# Search among crystals that contain aluminium for a specified formation energy

Among 9 crystals that contain aluminium, one is sought whose formation energy equals -0.3001 eV/atom to within 0.0300 eV/atom. Calculations with PBEsol in VASP 6.6.1 are made for a single candidate at a time. The candidates and their volume per atom, as obtained in earlier calculations, are tabulated below.

\begin{tabular}{lrr}
\hline
candidate & structure & volume per atom (Å³) \\
\hline
Nb3AlC2N2 & Cm & 10.7 \\
Zn2AlAg2As & P4mm & 16.9 \\
AlCuO2 & P4mm & 10.4 \\
Al2In3Sb5 & Imm2 & 32.4 \\
YVAl6 & I4mm & 16.7 \\
Al2GaInSb4 & R3m & 30.4 \\
TaAl3Ag2 & P4mm & 16.3 \\
Al7Pb & P4/mmm & 18.4 \\
TiAl6W & P4/mmm & 15.1 \\
\hline
\end{tabular}

For crystals that contain aluminium, previous results indicate that the formation energy is mostly higher where the volume per atom is larger, and the search makes use of this.

Starting with Zn2AlAg2As gives a formation energy of 0.0765 eV/atom.

Since the result is above the target, Nb3AlC2N2 is chosen next for its smaller volume per atom of 10.7 Å³. Its result is -0.5921 eV/atom.

Drawing a straight line through the two latest results gives a volume per atom of about 13.4 Å³. TiAl6W, with 15.1 Å³, is the nearest of those remaining and gives -0.2846 eV/atom.

With this the search is complete after three runs: this is the crystal required.